Which of 14 crystals that contain oxygen has a band gap of 4.344 eV, within 0.200 eV? We calculate the band gap for one candidate at a time with PBEsol+D3(BJ) in GPAW.

For each candidate, earlier calculations supply the volume per atom, shown in the table that follows.

| candidate | structure | volume per atom (Å³) |
|---|---|---|
| SrCuO2 | P4/mmm | 12.702 |
| CaO | rock salt | 13.245 |
| Li2O | antifluorite | 7.957 |
| LiAlO2 | P6_3/mmc | 9.767 |
| B6O | R-3m | 7.184 |
| SrMg2CO | P3m1 | 14.911 |
| BeO | rock salt | 5.908 |
| Na3LiO2 | Pn-3m | 12.286 |
| SnO2 | Fd-3m | 28.462 |
| AlHO2 | Pmn2_1 | 6.950 |
| SrAgO2 | P4/mmm | 14.120 |
| Li2MgGeO4 | C2/m | 8.624 |
| CaH2O2 | P-3m1 | 10.068 |
| CdO | rock salt | 12.582 |

Among crystals that contain oxygen, a larger volume per atom mostly goes with a smaller band gap, according to earlier results. The search uses this to choose among the candidates.

For the first candidate, AlHO2, the calculation yields a band gap of 6.113 eV.

Since the value is too high, the next choice is CaH2O2, with a larger volume per atom of 10.068 Å³. The calculation returns 4.358 eV.

This crystal matches the target of 4.344 eV, so no further candidate is needed.